**Search over biaxial strain in the (001) plane for a chosen band gap of SiO2 (rutile)**

Runs with PBE in FLEUR MaX-R8.1 are used to find the biaxial strain in the (001) plane at which SiO2 (rutile) reaches a band gap of 5.119 eV. A deviation of up to 0.030 eV is accepted. These calculations start from structures relaxed with PBEsol. Calculations are available only at -2, -1, 0, +1 and +2 %.

A first calculation at 0 % yields 5.374 eV. This value is too high. One run does not show which way to go. A second run is therefore made at -2 %. It gives 5.729 eV.

The straight line through the last two points gives +1.4 %. The nearest possible setting is +1 %. There the value is 5.211 eV. The last two runs define a straight line. It meets the target at about +1.5 %. The next run is at +2 %, the nearest available setting, and gives 5.062 eV. +1 % and +2 % are neighbouring settings. The target of 5.119 eV lies between their results. Neither result is within the tolerance. The closer one is +2 %, with 5.062 eV. A straight line between the two results reaches the target at about +1.6 %.